We asked at which share of Si replaced by C the volume per atom of SiO2 (P3_121) reaches 7.3 Å³, to within 0.3 Å³, and answered this with PBEsol calculations in ABINIT. Only the settings 0, 33.3, 66.7 and 100 % are accessible in these calculations.

The search begins at 0 %, with a result of 12.8 Å³. Because the first run was made at an extreme setting and its value came out too high, the search can move in one direction only. With 66.7 %, the result is 8.5 Å³. Fitting a straight line to the last two points gives an estimate of about 85 %. The next run is at the nearest available setting, 100 %, and gives 7.1 Å³. With this, the target of 7.3 Å³ is met within the tolerance, and the search is finished after three runs.